Target: a density of 3.333 g/cm³ (within 0.010 g/cm³) for K2PtH6 (Fm-3m). The biaxial strain in the (110) plane is varied and each setting is calculated with PET-OMat-S in UPET. Calculations are available only at -1.2, 0, +1.2 and +2.4 %.

The first run, at 0 %, gives 3.356 g/cm³. The current result is too high, and stretching a crystal usually lowers its density. The search therefore moves to +1.2 %. This gives 3.303 g/cm³. Between the neighbouring settings 0 % and +1.2 %, the result crosses the target of 3.333 g/cm³, but both values miss the tolerance. Closest is 0 %, giving 3.356 g/cm³. A straight line through the two results meets the target at roughly +0.5 %.